# Target volume per atom of Si3N4 (P31c): scan over biaxial strain in the (11-20) plane

Calculations with PBEsol in VASP were run for Si3N4 (P31c) to find the biaxial strain in the (11-20) plane giving a volume per atom of 10.83 Å³, within 0.04 Å³. Runs were limited to -1.5, 0, +1.5 and +3 %, and the answer was sought among these settings only.

The first run, at 0 %, gave 10.53 Å³.

So far the value had been too low. It is established that stretching a crystal usually gives it more volume, so +3 % was chosen for the next run, and it gave 10.96 Å³.

A straight line through the last two runs reached the target at about +2.1 %. The nearest available setting was +1.5 %, which gave 10.74 Å³.

We found no available setting that gave 10.83 Å³ within the tolerance. The target fell between the results of the adjacent settings +1.5 % and +3 %, with +1.5 % the closer at 10.74 Å³. A linear estimate put the crossing near +2.1 %.